Searching crystals of space group P6/mmm for a chosen mean nearest-neighbour distance

We are looking for a crystal with a mean nearest-neighbour distance of 1.9927 Å, within 0.0300 Å, among 11 crystals of space group P6/mmm. The mean nearest-neighbour distance of each candidate is calculated with WC in SIESTA, one by one.

Each candidate's mean atomic mass is known in advance, as the table shows:

```
candidate  mean atomic mass (u)
LaCu2                      88.7
LaOs3Si2                  127.6
Li2Pt                      69.7
HfTiB4                     44.9
SrPd5                     103.3
LiC6                       11.3
WS3                        70.0
Ti                         47.9
SrAg5                     104.5
WSe3                      105.2
YZn3C2                     51.5
```

Earlier results for crystals of space group P6/mmm offer a useful guide: those with a higher mean atomic mass mostly have a larger mean nearest-neighbour distance as well.

1. We start with YZn3C2, which comes out at 2.3511 Å.
2. The result is above the target, so we turn to a crystal with a lower mean atomic mass, namely LiC6 (11.3 u), which gives 1.5816 Å.
3. Drawing a straight line through the last two points suggests a mean atomic mass of roughly 32.8 u. The nearest remaining candidate is HfTiB4 (44.9 u), which gives 1.9997 Å.

This is the crystal we were looking for.